## Search among crystals of space group P-6m2 for a given maximum zone-centre phonon frequency without LO shift

This search looks for a maximum zone-centre phonon frequency without LO shift of 1190.7 cm⁻¹, within 40.0 cm⁻¹, among 11 crystals of space group P-6m2. Each candidate is calculated in turn, using LDA in CP2K.

Candidates and their known mean atomic mass:

```
candidate	mean atomic mass (u)
GaBP2	35.6
Ni2AsP	55.8
YHSe	56.3
Cu2AgSn	88.4
CrMoSe4	77.3
Tl3Br2Cl	134.7
In4Ag	113.4
In2TeSe	109.1
Y2GaInSe6	83.6
CaScSiH	28.5
Ca2PBr	47.8
```

Earlier results for crystals of space group P-6m2 show that those with a higher mean atomic mass mostly have a lower maximum zone-centre phonon frequency without LO shift. This guides the choice.

1. First candidate: YHSe. Result: 1137.0 cm⁻¹.
2. Too low. We pick a candidate with a lower mean atomic mass, Ca2PBr (47.8 u). The result is 248.8 cm⁻¹.
3. Ca2PBr goes the wrong way. The mean atomic mass alone does not decide the result. We continue. Since the result is too low, the search turns to CaScSiH, whose mean atomic mass is lower at 28.5 u. Its result is 1196.9 cm⁻¹.

This crystal is the match. The search took three runs.